# Tuning the mean nearest-neighbour distance of YSc4In3N8 (Pm) through the biaxial strain in the (001) plane

In this exercise we ask at which biaxial strain in the (001) plane the mean nearest-neighbour distance of YSc4In3N8 (Pm) reaches 2.287 Å, within 0.002 Å. We answer the question with MACE-MPA-0 calculations in MACE. You are limited to the settings -2, -1, 0, +1 and +2 %, and no runs can be made at values in between.

At 0 %, where we start, the calculation gives 2.270 Å.

Our current result is too low, and we know that stretching a crystal usually moves its atoms apart. This tells us which side of the range to search, and the next run, with +2 %, gives 2.286 Å. Since the value now falls within the tolerance, no further runs are needed, and the search finishes after two runs.